The task is to identify, from 10 films that contain magnesium, a crystal whose surface energy equals 0.368 J/m² within 0.050 J/m². I proceed candidate by candidate, calculating the surface energy with r2SCAN in VASP 6.6.1.

I begin with the mean nearest-neighbour distance of the candidates, known from earlier calculations and given in the table below.

```
candidate          crystal structure    film  mean nearest-neighbour distance (Å)
MgGeP2(110)                    I-42d   6.1 Å                               2.3268
Mg3P2(111)                     Pn-3m   7.0 Å                               2.5051
MgZn3Cd2S6(10-10)               P31m   5.9 Å                               2.3229
Mg5Te3Se2(100)                  C2/m   4.6 Å                               2.7055
Mg2PCl(11-20)                  P-6m2  11.2 Å                               2.5355
MgSiN2(010)                   Pna2_1   9.7 Å                               1.7860
MgPbSe2(11-20)                  R-3m   4.1 Å                               2.6246
MgTiO3(001)                     C2/m   6.4 Å                               1.9081
MgS2(11-20)                     R-3m   9.8 Å                               2.2275
Mg2C(110)               antifluorite  15.3 Å                               2.2991
```

My choice is guided by earlier results for films that contain magnesium, in which those with a larger mean nearest-neighbour distance mostly show a lower surface energy. I began with MgS2(11-20), for which the surface energy comes out as 0.681 J/m². Since the value exceeds the target, the next candidate should have a larger mean nearest-neighbour distance. I chose MgGeP2(110) (2.3268 Å) and obtained 0.844 J/m². With MgGeP2(110) the value went the wrong way, against the expected tendency. Clearly the mean nearest-neighbour distance does not settle the matter alone, and the search goes on. Since the value exceeds the target, the next candidate should have a larger mean nearest-neighbour distance. I chose Mg2PCl(11-20) (2.5355 Å) and obtained 0.344 J/m². This is the crystal I was looking for, so the search ends here, after three runs.